Which of 14 crystals of space group Amm2 has a density of 7.6 g/cm³, within 0.3 g/cm³? The density is calculated with PBE in VASP 6.6.1, one candidate at a time.

We already know the mean atomic mass of every candidate. The values are listed here.

```
candidate     mean atomic mass (u)
Ta3CN2                        97.1
GaInB6Sb8                     76.5
BaCu2PbO4                     67.0
ZrHf2Ti3C2N4                  56.0
Co7Ru                         64.2
ZnCdSn2O4                     59.9
Ba2SrTi3O9                    43.3
Zn2TeSe                       84.3
Mn3Fe2RuAs3                   66.9
ZrTa3Si8                      71.6
MnFeCoNi                      57.1
MnFeNi2PdPt3                 115.0
BaCaLi2Zn2                    53.7
Zn3GaPt3Sn                   121.2
```

Earlier results for crystals of space group Amm2 show that those with a higher mean atomic mass mostly have a higher density. This guides the choice of candidate.

1. For MnFeNi2PdPt3, the first candidate, the density is 13.8 g/cm³.
2. Too high. The next candidate should have a lower mean atomic mass. BaCu2PbO4, at 67.0 u, gives 6.8 g/cm³.
3. A straight line through the last two results puts the target at a mean atomic mass of about 72.5 u. Of the crystals left, ZrTa3Si8 comes nearest, with 71.6 u. It gives 7.7 g/cm³.

This is the crystal that was sought.